Which of 11 crystals of space group Cmcm that contain oxygen has a density of 2.98 g/cm³, within 0.10 g/cm³? The density is calculated for one candidate at a time with MACE-MPA-0 in MACE.

The table below lists the mean atomic masses of the candidates, which are already known.

```
candidate	mean atomic mass (u)
Hf2ZnO5	62.79
Cs2PbO3	86.84
K2PbO3	55.57
SrPbO3	68.56
Rb2PbO3	71.02
MgNb2O5	36.26
Li4GeO4	18.27
SrLa2O4	61.35
CdAgAsO4	51.31
BaCaTi2O6	36.91
LaLu2NbO7	63.07
```

Earlier results for crystals of space group Cmcm that contain oxygen show that those with a higher mean atomic mass mostly have a higher density. This trend guides the choice of the next candidate.

For Cs2PbO3, the first candidate, the calculation yields 6.14 g/cm³.

Too high a result points to a crystal with a lower mean atomic mass. The choice is CdAgAsO4, with 51.31 u. It yields 5.99 g/cm³.

This is too high, so a crystal with a lower mean atomic mass comes next. It is Li4GeO4, with a mean atomic mass of 18.27 u, and it gives 3.00 g/cm³.

The result falls within the tolerance around the target. This crystal is therefore the one looked for, found after three runs.